### Pressure needed to reach a target maximum atomic spin moment for FeRu (Cmmm)

Goal: find the pressure at which FeRu (Cmmm) has a maximum atomic spin moment of 2.568 μB within 0.009 μB, using PBEsol calculations in SIESTA 5.4.2. Relaxation of the structures had been done with PBE ahead of these runs. Runs are possible only at 0, 4, 8, 12 and 16 GPa.

First run: 0 GPa, giving 2.747 μB. With the first run at a limit of the range and its value too high, the remaining choices all lie on one side. The run at 4 GPa yields 2.695 μB. A straight line through the last two runs reaches the target at about 13.8 GPa. The nearest available setting, 12 GPa, gives 2.601 μB. By a linear estimate, the target lies at about 14.8 GPa. Running at the nearest setting, 16 GPa, yields 2.562 μB. This falls within the tolerance, so the search for 2.568 μB ends with four runs.